The question is at which share of Al replaced by Ga the band gap of AlN (rock salt) reaches 1.6 eV, within 0.2 eV. Calculations with G0W0@PBE in VASP 6.6.1 answer it. Before these calculations, the structures were relaxed with PBEsol. The available runs are limited to 0, 25, 50, 75 and 100 %.

The search starts at 25 %. This gives 3.3 eV. This is too high. One run does not show which way to go. So a second run is made at 75 %. It gives 2.0 eV. A straight line through the last two runs reaches the target at about 90 %. The nearest setting available is 100 %. It gives 1.5 eV. This is within the tolerance. The search ends here.